### How the biaxial strain in the (0001) plane must be set to reach the wanted density in Cu3BiS3 (R-3)

Which biaxial strain in the (0001) plane gives Cu3BiS3 (R-3) a density of 6.43 g/cm³, within 0.01 g/cm³? Runs with PBEsol in VASP settle this. Restrict the search to -1.6, -0.8, 0, +0.8 and +1.6 %, since these are the only settings at which runs can be carried out.

A first calculation at 0 % yields 6.55 g/cm³. At present the value is too high. It is known that stretching a crystal usually lowers its density, so the search moves to +1.6 %. This gives 6.43 g/cm³. That lies within the tolerance, and the search is complete after two runs.